Matching a target minimum direct gap across crystals that contain selenium

This search asks which of 10 crystals that contain selenium has a minimum direct gap of 2.3 eV, within 0.1 eV. We calculate the minimum direct gap with r2SCAN+rVV10 in VASP, one candidate at a time. All structures use geometries that r2SCAN relaxed beforehand. The following table gives the known mean atomic mass for all candidates.

| candidate | structure | mean atomic mass (u) |
|---|---|---|
| LiGaSeS | I2_12_12_1 | 46.92 |
| MgHgSe2 | R3m | 95.71 |
| ZnIn4CdSe8 | C2 | 90.63 |
| MgZnSeS | P3m1 | 50.18 |
| Pb4TeSe3 | Cmmm | 149.16 |
| La2HfSe2N2 | P-6m2 | 91.75 |
| CdCu2SiSeS3 | Cm | 55.34 |
| Cd5TeSe2S2 | I-4m2 | 91.17 |
| Cd2TeSe | P-4m2 | 107.85 |
| ZnCd7Se8 | P3m1 | 92.75 |

This trend holds for crystals that contain selenium in earlier results: as the mean atomic mass gets higher, the minimum direct gap mostly gets smaller. It guides which candidate comes next.

First, we calculate Cd2TeSe and obtain 0.9 eV. Too low, so we choose CdCu2SiSeS3, whose mean atomic mass is lower at 55.34 u. Its result is 1.2 eV. That is too low, so the next candidate has a lower mean atomic mass: LiGaSeS, at 46.92 u. It gives 3.1 eV. A linear estimate through the last two results gives a mean atomic mass of about 50.47 u for the target. MgZnSeS, at 50.18 u, comes closest among those left and yields 2.3 eV. With this result inside the tolerance, the search is complete.